At what biaxial strain in the (110) plane does the maximum atomic spin moment of MnPd (CsCl type) reach 3.84 μB, within 0.01 μB? We answer this with calculations using PBEsol in VASP. Only the following settings are available for runs: -1.5, 0, +1.5 and +3 %.

A first calculation at 0 % yields 3.77 μB. The first value lies below the target. To learn which way to move, we add a run at +1.5 %, giving 3.80 μB.

Drawing a straight line through the last two results, we expect the target near +3.5 %. We run at +3 %, the closest setting available, and obtain 3.83 μB. We have reached the target of 3.84 μB within the tolerance, which ends the search.

It helps to see all the runs together. The table gives them in the order in which they were done.

| strain (%) | max. spin moment of an atom (μB) |
|---|---|
| 0 | 3.77 |
| 1.5 | 3.80 |
| 3 | 3.83 |